**Finding the pressure at which Nb2WMo (Pmm2) reaches a target mean nearest-neighbour distance**

The task is set for Nb2WMo (Pmm2). At which pressure does its mean nearest-neighbour distance come to 2.7549 Å, within 0.0020 Å? Calculations with WC in SIESTA are used to answer this. No settings other than 0, 4, 8, 12 and 16 GPa can be used for the runs.

At 8 GPa, a first value of 2.7296 Å is obtained. The present value is too low. The side to search is set by a known relation: pressure usually brings the atoms closer together. Accordingly 0 GPa is used. It yields 2.7560 Å. The result is close enough to 2.7549 Å, and the search is complete.